The aim here is to find the share of Sb replaced by As at which Al3GaSb4 (P-43m) has a volume per atom of 25.6 Å³, within 0.3 Å³. The calculations use revPBE in GPAW 26.7.0. Runs exist for 0, 25, 50, 75 and 100 % and for no other settings.

At 25 %, the first result is 28.9 Å³. Too high so far. To see which way the value moves, we add a run at 50 %, which gives 27.3 Å³. Going by a straight line through the last two runs, the target should be at about 77 %. Running at the nearest setting, 75 %, gives 25.7 Å³. That counts as a match for the target, and the search ends here after three runs.